Which of the crystals that contain sulfur has the density of states near the Fermi level we want

Here's the question. We have 14 crystals that contain sulfur. Which one has a density of states near the Fermi level of 0.446 states/eV per atom, within 0.010 states/eV per atom? We calculate the density of states near the Fermi level with PBEsol in SIESTA, one candidate at a time. The geometries here were relaxed with PBE+D3(BJ) first. These calculations used them as they were.

For each candidate we already know the mean atomic mass. Here it is:

```
candidate   structure  mean atomic mass (u)
PtMoS4          P-6m2                 69.88
V2Se3S           P3m1                 61.81
VSn2Se4S2        C2/m                 74.26
Ta2PdSe4S2         Cm                 94.26
NbWS4              Cm                 67.50
VWS4            P-6m2                 60.50
VMoS4           P-6m2                 45.86
ZnSiPbS4          R3m                 61.27
ReMoSe2S2          Cm                 84.04
ReMoS4          P-6m2                 68.40
TaMoS4          P-6m2                 67.52
ReSeS          P6_3mc                 99.08
NbWTe2S2         P3m1                 99.34
ReMoS4             Cm                 68.40
```

Earlier results for crystals that contain sulfur show a pattern. Those with a higher mean atomic mass mostly have a higher density of states near the Fermi level. We use that to pick the next candidate.

Let's begin with ReMoS4 (P-6m2). We get 0.560 states/eV per atom. Above target. Next is VWS4, whose mean atomic mass is lower, at 60.50 u. We get 0.415 states/eV per atom. The straight line through the last two results hits the target near 62.19 u in mean atomic mass. Of the crystals left, V2Se3S is nearest, with 61.81 u. It comes out at 0.417 states/eV per atom. The value is too low, so we move to a higher mean atomic mass. We take NbWS4 (67.50 u) and get 0.451 states/eV per atom. This crystal fits. The search ends here.